# Search over biaxial strain in the (11-20) plane for a wanted volume per atom of HfMo5CN5 (P3m1)

The question was at which biaxial strain in the (11-20) plane the volume per atom of HfMo5CN5 (P3m1) reaches 9.91 Å³, within 0.03 Å³. It was answered by calculations with r2SCAN in the unnamed plane-wave code. The answer has to be looked for among -4.5, -3, -1.5 and 0 %, since runs are possible at these settings only.

At 0 %, the first run gave 10.34 Å³. Because the result so far was too high and stretching a crystal usually gives it more volume, -3 % was chosen next. It gave 9.97 Å³.

The last step went the right way but not far enough, so -4.5 %, further on, was run next. It gave 9.81 Å³. Neither -4.5 % nor -3 % gives a result within the tolerance, although the target of 9.91 Å³ lies between their results and no available setting lies between them. The closest value, 9.97 Å³, was obtained with -3 %. The target would be reached at about -3.6 % on a straight line between the two.

For reference, the runs are collected in the table below, in order of execution.

| strain (%) | volume per atom (Å³) |
|---|---|
| 0 | 10.34 |
| -3 | 9.97 |
| -4.5 | 9.81 |